The goal is to find the biaxial strain in the (11-20) plane at which the in-plane stress of Ga6InAs7 (R3m) comes to 1.0 GPa, give or take 0.2 GPa. The tool for this is PBEsol, run in VASP. Runs were possible at a fixed set of values, namely -1.6, -0.8, +0.8 and +1.6 %.

A first run at -0.8 % returns -1.2 GPa. The result is too low. Basic physics says that more stretching needs more tensile stress. This makes +1.6 % the sensible next setting. It returns 2.1 GPa.

By a linear estimate, the target lies near +0.80 %. The next run uses the closest setting, +0.8 %. It returns 1.1 GPa. The value falls within the tolerance. With three runs, the search is complete.